My aim was to find the shear strain between [001] and [010] for which the mean nearest-neighbour distance of YScIn2N4 (Cm) comes to 2.2970 Å with an accuracy of 0.0008 Å. I did this with MACE-MPA-0 in MACE. The settings available to me were 0, +1.5, +3 and +4.5 %, and no others.

I began with a run at 0 %, which gave 2.3078 Å. The starting setting was already at the limit of the range, and the value was too high, so only one direction was left to search. The run with +3 % gave 2.2967 Å. Since this lies within the tolerance, I took it as the final result and stopped.